The mean nearest-neighbour distance across crystals of two elements and the search for a target value

Among 9 crystals of two elements, we look for a mean nearest-neighbour distance of 2.81 Å, within 0.02 Å, and run r2SCAN50 in VASP 6.6.1 on one candidate at a time. The table lists the mean atomic mass of each candidate, which is already known.

\begin{tabular}{lrr}
\hline
candidate & structure & mean atomic mass (u) \\
\hline
ZnTe & zinc blende & 96.5 \\
CdTe & zinc blende & 120.0 \\
Si3Ge & R3m & 39.2 \\
BeTe & zinc blende & 68.3 \\
BN & zinc blende & 12.4 \\
HgTe & zinc blende & 164.1 \\
CaTe & zinc blende & 83.8 \\
InAs & zinc blende & 94.9 \\
Si3Sn & R3m & 50.7 \\
\hline
\end{tabular}

Earlier results for crystals of two elements show that those with a higher mean atomic mass mostly have a larger mean nearest-neighbour distance. This guides the choice of candidates.

The search starts with BeTe and yields 2.43 Å. Too low. The next candidate, CdTe, has a higher mean atomic mass (120.0 u) and yields 2.81 Å. This crystal is the one the search looks for, so it ends here.